The task is to find, among 12 crystals of four elements, a crystal with a volume per atom of 18.45 Å³, within 1.00 Å³. Each candidate is calculated in turn with PBE in VASP 6.6.1. The table below gives the known mean atomic mass of each candidate.

```
candidate      structure  mean atomic mass (u)
Hf2Ti2VN5           R-3m                 57.37
Nb8VRu4Sn         I4/mcm                 94.08
LaCo3Rh3Sn4        P-6m2                 99.93
Zr2AlCo12Sn11      P-6m2                 85.48
BaCa2PbSe         P4/mmm                100.73
Al6SbAsP4             Cm                 40.21
Nb3VCN3             Pmm2                 47.96
NiRhBiAs            P3m1                111.38
ZnCdHg2Te4         I-42m                136.17
Hf3CrC2N2           P4mm                 79.94
Sc2AlInN4            R3m                 35.97
Ir2RuWO8            P2/m                 66.45
```

We let earlier results for crystals of four elements guide the choice. In those, the ones with a higher mean atomic mass mostly have a larger volume per atom. The search begins with Hf3CrC2N2, which gives 11.62 Å³. Since the result is below the target, we pick a crystal with a higher mean atomic mass, namely BaCa2PbSe (100.73 u). It gives 38.53 Å³. Drawing a straight line through the two latest results suggests a mean atomic mass of about 85.22 u. The closest remaining candidate is Zr2AlCo12Sn11 (85.48 u), which gives 15.97 Å³. A straight line through the last two results puts the target at a mean atomic mass of about 87.16 u. Of the crystals left, Nb8VRu4Sn comes nearest, at 94.08 u, and gives 17.18 Å³. Linear estimate from the last two results: a mean atomic mass of about 103.11 u. The nearest remaining candidate is LaCo3Rh3Sn4, with 99.93 u, and it gives 18.00 Å³. That lies close enough to 18.45 Å³, so this is the crystal the search was meant to find.